We want to find the strain along [001] under uniaxial stress at which CsZn4P3 (P4/mmm) has a band gap of 0.378 eV, give or take 0.009 eV. To get there, we run r2SCAN in VASP 6.6.1. The runs are limited to -1.2, 0, +1.2 and +2.4 %, with nothing in between.

Our first run is at -1.2 %, and it comes out at 0.311 eV. Here the first run already used the outermost setting and landed too low. With only one side left to try, we take +1.2 %, and the result is 0.443 eV. A straight line through the last two runs hits the target at about 0.0 %. The nearest setting we can use is 0 %, which gives 0.379 eV. This is close enough to 0.378 eV, within the tolerance, so the search is done after three runs.